To find the pressure at which TiNbW2C4 (Pmm2) attains a density of 10.54 g/cm³, within 0.03 g/cm³, we performed a series of LAK calculations with VASP. Since runs are possible only at 0, 5, 10 and 15 GPa, the answer is restricted to these values.

At 15 GPa, the initial run gives 10.92 g/cm³.

It is known that pressure raises the density. As the current result was too high, this pointed to 10 GPa as the next setting, and the run there gave 10.77 g/cm³.

A straight line through the last two results reaches the target at about 2.3 GPa. The nearest available setting is 0 GPa, which gives 10.44 g/cm³.

The straight line defined by the last two results crosses the target at approximately 3.0 GPa, so the next run was made at 5 GPa, the nearest available setting. It yields 10.61 g/cm³.

The search closed without success. Of the two adjacent settings 0 GPa and 5 GPa, whose results enclose the target of 10.54 g/cm³, 5 GPa comes nearer with 10.61 g/cm³, but still lies outside the tolerance, as does the other. Interpolating linearly between them gives about 2.9 GPa for the target.

For completeness, every run discussed in this section is collected in the following table, arranged in the order in which it was carried out.

| pressure (GPa) | density (g/cm³) |
|---|---|
| 15 | 10.92 |
| 10 | 10.77 |
| 0 | 10.44 |
| 5 | 10.61 |